## Screening crystals of space group Cm for a chosen minimum direct gap

The target is a minimum direct gap of 1.081 eV, within 0.100 eV. The candidates are 10 crystals of space group Cm. Each run uses r2SCAN in VASP 6.6.1 on one candidate. These calculations start from structures relaxed with PBEsol.

The candidates and their known mean atomic mass are listed below.

```
candidate    mean atomic mass (u)
Cs3Bi7Se12                  127.7
Mg2GeSnO6                    33.6
Rb2BrClO6                    38.2
Na2BrClO6                    25.7
Cs2BrClO6                    47.7
Al7BN8                       19.5
Al3Ga2AsP4                   41.9
Al3Ga2InAs6                  65.4
YInN2                        57.9
K2BrClO6                     29.0
```

Among crystals of space group Cm, a higher mean atomic mass mostly goes with a smaller minimum direct gap. The search uses this to pick candidates.

The search starts with Al3Ga2AsP4. The result is 2.268 eV. The result is too high. So the search turns to a higher mean atomic mass. The choice is YInN2, at 57.9 u. Its result is 1.831 eV. Too high a value calls for a higher mean atomic mass. The next candidate is Al3Ga2InAs6, at 65.4 u. The result is 1.106 eV. The target of 1.081 eV is reached within the tolerance. This crystal is the answer, found after three runs.